## Finding the biaxial strain in the (100) plane that sets the volume per atom of Fe4O5 (Cmcm)

We wish to know the biaxial strain in the (100) plane at which the volume per atom of Fe4O5 (Cmcm) comes to 10.6 Å³, give or take 0.1 Å³. Calculations with PBE, carried out in the unnamed code, will settle the question. We are restricted to the settings 0, +1.5, +3 and +4.5 %, since runs are possible at these and at no others.

The first run, at 0 %, gives 10.1 Å³. Our value is too low at this stage. Since stretching a crystal usually gives it more volume, the next setting to try is +1.5 %, and it gives 10.3 Å³. The last step went the right way but not far enough, so we go further, to +3 %. This gives 10.6 Å³. That result is close enough to the target of 10.6 Å³, and the search ends after three runs.